Here we want to know what strain along [100] under uniaxial stress brings the volume per atom of Ge3Sn3N8 (C2) to 13.008 Å³, within a tolerance of 0.005 Å³. Each step is a calculation with PET-OMAD-S using UPET 0.3.1. Keep in mind that runs can only be done at the following settings: -0.5, 0, +0.5 and +1 %.

Starting at +1 %, the result is 13.031 Å³.

So far the value is too high. Since stretching a crystal usually gives it more volume, the next setting should lie on the side this points to, so we try +0.5 %. It gives 13.005 Å³.

This result is close enough to the target of 13.008 Å³, and the search stops here after two runs.

To hit 13.008 Å³ exactly, interpolation between the runs points to a setting of about +0.558 %.